This page records a search among 12 crystals that contain gallium for a band gap of 3.987 eV, with a tolerance of 0.200 eV. Each candidate is calculated in turn with SCAN in GPAW. For the structures, we used geometries relaxed with PBEsol. The following table lists the candidates together with their mean atomic mass, known beforehand.

| candidate | structure | mean atomic mass (u) |
|---|---|---|
| Ga4In4TeSe6S | Amm2 | 85.73 |
| Sc4AlGaN6 | P4/mmm | 30.05 |
| GaInN2 | P3m1 | 53.14 |
| AlGaS3 | R32 | 38.58 |
| Ga4SbAs2P | Cm | 72.68 |
| GaInTe2 | R-3m | 109.94 |
| Lu2MgGa | Heusler | 110.99 |
| GaInBP3 | P3m1 | 48.05 |
| Lu3GaO6 | R3 | 69.06 |
| Al2GaBN4 | P3m1 | 23.82 |
| LiGa3 | Cu3Au type | 54.03 |
| LiGaO2 | R-3m | 27.17 |

Among crystals that contain gallium, a higher mean atomic mass has mostly gone with a smaller band gap in earlier results. We use this to choose the next candidate. The first candidate is GaInN2, and its band gap comes out as 0.624 eV. The result is too low. Choosing a lower mean atomic mass, we take Al2GaBN4, whose mean atomic mass is 23.82 u, and get 3.986 eV. This is the crystal we were looking for, so the search ends here.